The share of Cu replaced by Ag at which CuCl (zinc blende) attains a given volume per atom

The share of Cu replaced by Ag is sought at which CuCl (zinc blende) has a volume per atom of 27.873 Å³, within 0.300 Å³, using calculations with GFN1-xTB in tblite 0.8.0. Runs could be performed at 0, 25, 50, 75 and 100 % and at no other settings.

Starting at 75 %, the result is 25.622 Å³.

With the value too low and only one run so far, a second run at 50 % is needed. It yields 23.819 Å³.

The last step went the wrong way, so the next run is at 100 %, on the other side. It gives 27.684 Å³.

With this value inside the tolerance, no further runs are needed.